## Strain along [100] under uniaxial stress and the volume per atom of Ga4SbAsP2 (Amm2): locating a target value

Exercise: at which strain along [100] under uniaxial stress does the volume per atom of Ga4SbAsP2 (Amm2) reach 23.19 Å³, within 0.04 Å³? We answer this with calculations using r2SCAN in the unnamed code. The runs can be done at -3, -1.5, 0, +1.5 and +3 %. No other settings are possible.

First, a run at -1.5 %. This gives 22.68 Å³.
The value so far is too low. We know that stretching a crystal usually gives it more volume. So the next setting is 0 %, on the side this points to. It gives 22.89 Å³.
Draw a straight line through the last two results. It meets the target near +2.1 %. We run at +1.5 %, the closest setting. The result is 23.08 Å³.
The last two runs define a straight line. On it, the target lies at roughly +2.4 %. The closest setting we can use is +3 %, which gives 23.27 Å³.
The settings +1.5 % and +3 % are neighbours. The target 23.19 Å³ lies between their results, but neither result is within the tolerance. The closest is +3 %, with 23.27 Å³. A straight line between the two results reaches the target at about +2.4 %.